Goal: which of 13 crystals that contain tin has a minimum direct gap of 1.1 eV, within 0.1 eV? Minimum direct gap calculated one candidate at a time, with HSE06 in the unnamed code. Relaxation was done separately, with r2SCAN. Mean atomic mass is already known for every candidate. Listed below.

```
candidate       structure  mean atomic mass (u)
Si2GeSn               R3m                    62
ZnSnAsP        I2_12_12_1                    72
SiSn             wurtzite                    73
Hf3SnO8              Immm                    65
MgSnPb2Te4           P2/m                   133
HfSnS4                I-4                    71
ZnSnO3                R-3                    46
MgSn2Pb3Te6          C2/m                   137
Ge3SnO8              Pmmm                    39
ZrPtSn       half-Heusler                   135
GeSn3O8              C2/m                    46
CdCuAgSnSe4           I-4                    90
Ti2SnPb3O9           Cmmm                    65
```

Earlier results on crystals that contain tin: as the mean atomic mass rises, the minimum direct gap mostly falls. A higher mean atomic mass usually means a smaller minimum direct gap. This guides which candidate to try.

Began with Hf3SnO8, which gives 4.5 eV. Too high. Next comes MgSn2Pb3Te6, whose mean atomic mass is higher at 137 u. Its result is 0.9 eV. Linear estimate for mean atomic mass: 133 u. MgSnPb2Te4 is closest among those left, with 133 u. Value 0.7 eV. MgSnPb2Te4 does not follow the rule. Other factors besides mean atomic mass matter. Going on. Under target, so lower mean atomic mass next. Candidate CdCuAgSnSe4, mean atomic mass 90 u. Result: 0.6 eV. Result for CdCuAgSnSe4 went the wrong way. Mean atomic mass alone does not decide it. Continuing. Under target, so lower mean atomic mass next. Candidate ZnSnAsP, mean atomic mass 72 u. Result: 1.2 eV. This crystal is the one we wanted. Search done after five runs.